Which strain along [100] under uniaxial stress brings the transverse strain of Si3SnC4 (Amm2) to -0.21 % within 0.03 %? Runs with PBEsol in VASP answer this. The search is limited to -1.6, -0.8, +0.8 and +1.6 %. Runs at other settings are not possible.

First run: +0.8 %, giving -0.15 %. Because a crystal that is stretched in one direction usually shrinks across it, a result that is too high calls for a move toward +1.6 %. That run gives -0.30 %. No setting meets the target. +0.8 % and +1.6 % are neighbours, and the target of -0.21 % lies between their results. Neither is within the tolerance. The closest is +0.8 %, with -0.15 %. A straight line between the two reaches -0.21 % at about +1.12 %.